From a set of 13 crystals of four elements, a crystal with a volume per atom of 14.06 Å³ (tolerance 0.70 Å³) is sought. The calculations are carried out with PET-OMat-S+D3(BJ) in UPET 0.3.1, for one candidate at a time. The table below gives the known mean atomic mass for every candidate.

```
candidate          mean atomic mass (u)
ScGaInN3 (P3m1)                   45.25
HfSn2SeS5 (Cm)                    72.80
GaIn3Se3S (Pm)                    85.39
CaMg2HgO4 (R3m)                   44.16
BiSb3S4Br4 (Pm)                   85.18
CaMg2BiP (P3m1)                   65.73
In4TeSe2S (P3m1)                  97.11
Sr2MgWO6 (Fm-3m)                  47.94
BiPTe2Se (R3m)                   114.83
Y2Sc2AlN5 (R3m)                   36.47
CaLiCrF6 (P-31c)                  23.67
BaCaHf2O6 (Pmm2)                  63.04
NaLaMg4Bi4 (P2/m)                109.50
```

Earlier results for crystals of four elements show that those with a higher mean atomic mass mostly have a larger volume per atom. This trend guides the choice of the next candidate.

The first candidate is CaMg2HgO4, whose volume per atom comes out as 11.73 Å³. With the value too low, Sr2MgWO6 is chosen next for its higher mean atomic mass of 47.94 u. The calculation returns 12.64 Å³. Too low. The search turns to BaCaHf2O6, whose mean atomic mass of 63.04 u is higher, and finds 14.16 Å³. This lies within the tolerance around the target of 14.06 Å³, so this crystal is the one sought. The search required three runs.